### Screening crystals of space group R3m by minimum direct gap

The target is a minimum direct gap of 0.4 eV with a tolerance of 0.1 eV, among 10 crystals of space group R3m. Calculations use HSE03 in the unnamed code, one candidate at a time. Structure relaxation had been done beforehand with PBE. The mean atomic mass of each candidate is already known:

| candidate | mean atomic mass (u) |
|---|---|
| ZnGaTlO4 | 57.64 |
| InGaZnO4 | 44.85 |
| YSc3AlN5 | 32.08 |
| Al2SbAs | 62.66 |
| SnC | 65.36 |
| Al4P3N | 26.86 |
| In2AsP | 83.88 |
| Al2In3As5 | 77.30 |
| Mg2ZnGeO4 | 31.33 |
| ZnAlInO4 | 38.74 |

Among crystals of space group R3m, a higher mean atomic mass has mostly gone with a smaller minimum direct gap in earlier results, and the search uses this.

We begin with YSc3AlN5. Its minimum direct gap comes out as 2.0 eV.

This is too high, so the next candidate has a higher mean atomic mass: SnC, at 65.36 u. It gives 1.3 eV.

The value is too high. Moving to a higher mean atomic mass, we take In2AsP, whose mean atomic mass is 83.88 u, and obtain 0.4 eV.

In2AsP meets the target with 0.4 eV, after three runs.